The mean nearest-neighbour distance of Ga3AlN4 (Pmc2_1) is to be brought to 1.908 Å, within 0.005 Å, by choosing the share of Ga replaced by In. The calculations use SIESTA 5.4.2 with LDA. Calculations can be done at 0, 50, 83.3 and 100 % and at no other setting.

At 50 %, the first run gives 1.941 Å. The result exceeds the target, and a single run gives no direction. A second run at 83.3 % yields 1.972 Å. A linear estimate from the last two runs puts the target at about 15 %. The nearest available setting, 0 %, gives 1.905 Å. The result lies close enough to 1.908 Å, so the search stops after three runs.

The table below lists every run described above, in the order in which it was made.

| share replaced (%) | mean nearest-neighbour distance (Å) |
|---|---|
| 50 | 1.941 |
| 83.3 | 1.972 |
| 0 | 1.905 |